Screening crystals of space group P-4m2 that contain antimony for one particular elastic constant C11

Among 14 crystals of space group P-4m2 that contain antimony, we look for an elastic constant C11 of 160 GPa, within 4 GPa. Calculations with MACE-MPA-0 in MACE handle one candidate at a time. Previous work has computed the mean nearest-neighbour distance for each candidate. The table collects these values.

| candidate | mean nearest-neighbour distance (Å) |
|---|---|
| Fe2CuAuSb2 | 2.6898 |
| La2MoSbTe2 | 3.1093 |
| InAuSb2 | 2.7290 |
| GaAu2Sn2Sb | 2.8785 |
| LiTlSnSb2 | 3.0044 |
| Mn2CoCuSb2 | 2.5541 |
| Ni3Cu3Sb2 | 2.6725 |
| AlIn2BSb4 | 2.6225 |
| In2Au2SnSb | 2.9223 |
| La2MoSbS2 | 2.8575 |
| GaAlSb2 | 2.6850 |
| Fe3Cu3Sb2 | 2.6778 |
| GaInSb2 | 2.7424 |
| InAu2Sn2Sb | 2.9339 |

Earlier results for crystals of space group P-4m2 that contain antimony show a pattern. Those with a larger mean nearest-neighbour distance mostly have a lower elastic constant C11. That helps steer the search.

The first calculation is for LiTlSnSb2. It yields 25 GPa.

The result is too low. The next pick is Mn2CoCuSb2, with a smaller mean nearest-neighbour distance of 2.5541 Å. It returns 157 GPa.

It lies within the tolerance, so this is the crystal that was sought. The search took two runs.